A target band gap among crystals of space group Cm

Among 10 crystals of space group Cm, we look for one whose band gap is 3.1 eV, allowing 0.1 eV. Each candidate's band gap is calculated in turn using HSE06 in VASP 6.6.1. The crystal structures had been relaxed beforehand with a different method, r2SCAN.

Each candidate's mean atomic mass is known already. These values are listed below.

```
candidate    mean atomic mass (u)
AlIn2BiAs2                  102.6
LuNb2AlO8                    43.0
MgZn3O4                      35.6
CuAgGeS3                     56.7
AlIn3N4                      53.4
Sc3Al2GaN6                   28.5
SnPb5Se3S3                  124.0
Ga2Se2S                      65.9
Al2Ga3InAs6                  69.0
HgCdTe2                     142.1
```

Within crystals of space group Cm, those with a higher mean atomic mass have in earlier results mostly shown a smaller band gap, so the mean atomic mass serves as a guide when choosing among the candidates. Ga2Se2S is calculated first, and its band gap is 1.6 eV. That is too low, so the next candidate should have a lower mean atomic mass: Sc3Al2GaN6, with 28.5 u, which gives 3.5 eV. The linear estimate from the last two results is a mean atomic mass of roughly 36.4 u. Among those left, MgZn3O4, at 35.6 u, is nearest, and its calculation gives 3.1 eV. We have therefore found the crystal in question and can stop here.